Finding the pressure that gives LiMgAs (half-Heusler) its wanted band gap

The aim is to find the pressure at which LiMgAs (half-Heusler) attains a band gap of 1.972 eV, to within 0.008 eV. Calculations with G0W0@PBEsol in VASP 6.6.1 provide the answer. The crystal structures rest on a relaxation with PBEsol, carried out before the present calculations. Runs are available at 0, 5, 10 and 20 GPa and at no other settings.

The search starts at 0 GPa, where the result is 1.994 eV.

With the first run at the edge of the range and its value too high, every remaining candidate lies on one side. The search turns to 5 GPa and obtains 1.952 eV. No available setting meets the target. The target of 1.972 eV lies between the results for 0 GPa and 5 GPa, which are neighbours, and 5 GPa comes closest with 1.952 eV. Linear interpolation between them places the target near 2.6 GPa.